# Search over biaxial strain in the (0001) plane for a chosen band gap of SnS2 (CdI2 type)

Goal: a band gap of 1.661 eV for SnS2 (CdI2 type), within 0.010 eV, by adjusting the biaxial strain in the (0001) plane. All runs use r2SCAN+rVV10 in VASP. In this workflow I am limited to the settings -0.75, 0, +0.75 and +1.5 %.

The first run, at 0 %, gives 1.750 eV.

Since the result is too high and one point does not show the direction, I add a run at +1.5 %. It yields 1.559 eV.

A linear estimate from the last two runs puts the target near +0.70 %, so I run at +0.75 %, the closest setting available. It gives 1.659 eV.

The search is complete after three runs, as the result falls within the tolerance.